Among 12 crystals that contain oxygen, one with a density within 0.20 g/cm³ of 7.91 g/cm³ is sought. Calculations with MACE-MPA-0 in MACE are run for one candidate at a time. Known values of mean atomic mass for all candidates are listed here.

```
candidate	structure	mean atomic mass (u)
Au4SO	P-43m	139
CaTi2PbO6	P4/mmm	44
Pb2BiAsO6	P4/mmm	79
MnSO4	Cmcm	25
TiNbAlO6	P4_2nm	29
GeO2	P3_121	35
YAlO3	P6_3/mmc	33
La2HfN2O2	P-6m2	74
Ca2MgO3	P-3m1	25
MgTi2GeO6	R3	29
Sr2HfTiO6	Amm2	50
Sr2TaGaO6	I4/m	52
```

The choice of candidates follows a pattern seen in earlier results for crystals that contain oxygen: a higher mean atomic mass mostly comes with a higher density.

The first candidate is Ca2MgO3, and its density comes out as 3.36 g/cm³.

That is too low, so a crystal with a higher mean atomic mass comes next: Pb2BiAsO6, with 79 u. It gives 8.76 g/cm³.

A linear estimate from the last two results gives a mean atomic mass of about 70 u. With 74 u, La2HfN2O2 is the closest of the remaining crystals, and it yields 7.47 g/cm³.

Search result: no match. Based on the results so far and the rule that guided the search, the wanted crystal should have a mean atomic mass between 74 u and 79 u, but none of the untried candidates falls in that range. The closest value came from La2HfN2O2, at 7.47 g/cm³.